Target in-plane stress of WMo3Si8 (C2/m): scan over biaxial strain in the (001) plane

This search looked for the biaxial strain in the (001) plane at which WMo3Si8 (C2/m) had an in-plane stress of 2.3 GPa, within 0.5 GPa. All runs used SevenNet-l3i5 in SevenNet. Calculations were possible only at -1.6, -0.8, +0.8 and +1.6 %, so the search was restricted to these settings.

At +1.6 %, the first calculation gave 4.6 GPa.
The next setting followed from physics: more stretching needs more tensile stress. As the value was too high, we ran +0.8 %, which gave 2.4 GPa.
With this result inside the tolerance, the search was complete after two runs.